### A search for a set longitudinal speed of sound across crystals that contain molybdenum

We search 9 crystals that contain molybdenum for a longitudinal speed of sound of 4.420 km/s within 0.100 km/s, running PBEsol in GPAW 26.7.0 on one candidate after another. We already know the mean nearest-neighbour distance of each candidate from earlier calculations, listed here.

| candidate | mean nearest-neighbour distance (Å) |
|---|---|
| MoO3 (ReO3 type) | 1.892 |
| Mo2AsP (Pmm2) | 2.460 |
| CaMoS4 (I4_1/a) | 2.311 |
| TiMo2SiC4 (P3m1) | 1.975 |
| Co3Mo (Cu3Au type) | 2.509 |
| AlCo2Mo (P4/mmm) | 2.479 |
| Cd3Mo (Cu3Au type) | 2.944 |
| Mo3Ge (Pm-3n) | 2.526 |
| TiIrWMo (F-43m) | 2.690 |

Among crystals that contain molybdenum, those with a larger mean nearest-neighbour distance mostly have a lower longitudinal speed of sound, according to earlier results. We use this to choose the next candidate.

We start with MoO3, which gives 9.193 km/s.

That is too high, so the next candidate has a larger mean nearest-neighbour distance: Cd3Mo, at 2.944 Å. It gives 4.407 km/s.

That value meets the target, which identifies this crystal and ends the search.